Let's find which of 9 films with (110) faces reaches an ionisation energy of 4.9 eV, within 0.1 eV. The ionisation energy of each candidate comes from HSE06@PBE in GPAW, one at a time. Just so it's clear, the relaxation of the structures was done earlier, with PBEsol. So before starting, here is the band gap of each candidate, as found in earlier calculations.

```
candidate         crystal structure                     film  band gap (eV)
In2SbAs(110)                      –   9 Å, As at the surface          1.080
Ga3AsP2(110)                 Cmc2_1                    7.6 Å          2.335
AlSb(110)                         –   9 Å, Sb at the surface          1.246
NaCl(110)                 rock salt                    4.0 Å          5.769
ZnS(110)                zinc blende                   13.3 Å          3.564
In5Bi2Sb3(110)                    –  12 Å, Bi at the surface          0.961
Hf3Sn3S10O2(110)                  –    8 Å, O at the surface          1.675
CdTe(110)               zinc blende                   13.8 Å          1.960
SnSiO4(110)                  C222_1                   10.2 Å          4.238
```

We can lean on what is known for films with (110) faces. There, those with a larger band gap have mostly shown a higher ionisation energy, and this guides the choice.

So we try SnSiO4(110) first, and the ionisation energy is 9.7 eV.

Since that's too high, we look for a smaller band gap. For In2SbAs(110) the band gap is 1.080 eV, and the result is 5.0 eV.

Since the result is within the tolerance of the target value, this is the crystal we wanted.